This section determines, by r2SCAN+D4 calculations in VASP, the thickness of a film with (110) faces for which the band gap of KCl (CsCl type) is 5.142 eV, within 0.007 eV. The crystal structures were relaxed beforehand with r2SCAN, a different method from the one used for these values. Runs are restricted to the settings 7.9, 10.6, 13.2 and 15.9 Å.

The search begins at 7.9 Å, where the result is 5.008 eV. The value from the first run was too low, and that run already used an extreme setting. So the search can only go one way. 13.2 Å comes next and gives 5.117 eV. The change was in the right direction but insufficient. Continuing to 15.9 Å gives 5.139 eV. As this is within the tolerance of the target value, no further runs were made. The search required three runs.

The following table gives all runs in order of execution.

<table>
<tr><th>thickness (Å)</th><th>band gap (eV)</th></tr>
<tr><td>7.9</td><td>5.008</td></tr>
<tr><td>13.2</td><td>5.117</td></tr>
<tr><td>15.9</td><td>5.139</td></tr>
</table>